Which of the crystals of space group R3m has the wanted effective electron mass

The task is to find which of 9 crystals of space group R3m has an effective electron mass of 0.196 mₑ, to within 0.008 mₑ. We work through the candidates one by one. The calculations use r2SCAN in the unnamed plane-wave code.

For each candidate, the minimum direct gap is already known from earlier calculations. The table shows these values.

```
candidate   minimum direct gap (eV)
Al3GaInN5                     1.496
Al3GaInAs5                    0.944
Y2ScInN4                      1.876
Al3GaInP5                     1.745
MgGaInO4                      2.893
Be3CdSeS3                     1.458
ZrHfSn2O6                     3.188
GaInCdO4                      1.230
Zn3GaInO6                     1.557
```

Earlier results for crystals of space group R3m show a trend. Those with a larger minimum direct gap mostly have a larger effective electron mass. I used this to choose the next candidate. Our first candidate is ZrHfSn2O6, with a calculated effective electron mass of 0.426 mₑ. Since the result is too high, we look for a smaller minimum direct gap. Al3GaInP5 has 1.745 eV. Its result is 0.358 mₑ. This is too high. So we pick a crystal with a smaller minimum direct gap: Al3GaInAs5, with 0.944 eV. It gives 0.098 mₑ. The last two results give a linear estimate of about 1.246 eV for the minimum direct gap. Among those left, GaInCdO4 is nearest, at 1.230 eV. It gives 0.197 mₑ. This is within the tolerance. So this crystal is the one, found after four runs.